Among 10 crystals that contain indium, we look for a formation energy of -2.9934 eV/atom. Anything within 0.0400 eV/atom will do. The formation energy comes from PBE calculations in VASP, done for one candidate after another. From earlier calculations, we have the following values of mean nearest-neighbour distance.

\begin{tabular}{lr}
\hline
candidate & mean nearest-neighbour distance (Å) \\
\hline
InBN2 (I-42d) & 1.7631 \\
In4NiCu (I422) & 2.7721 \\
In4As3P (Cmm2) & 2.6321 \\
InAg2 (P6\_3/mmc) & 2.8372 \\
Al4In4SbAs3P4 (R3m) & 2.4651 \\
Na7InO4 (Cmmm) & 2.3195 \\
Sc3InO6 (R3) & 2.0865 \\
In8SbAs6P (Cm) & 2.6613 \\
In6P5N (C222) & 2.4344 \\
In2AgS4 (I4/mmm) & 2.4138 \\
\hline
\end{tabular}

In earlier results for crystals that contain indium, mean nearest-neighbour distance and formation energy mostly rise together. So we pick candidates by their mean nearest-neighbour distance.

We begin with In8SbAs6P. Its calculated formation energy is -0.2130 eV/atom. Above the target, so the next candidate should have a smaller mean nearest-neighbour distance. Sc3InO6, at 2.0865 Å, gives -3.0189 eV/atom. So this is the crystal that matches the target of -2.9934 eV/atom. The search ends.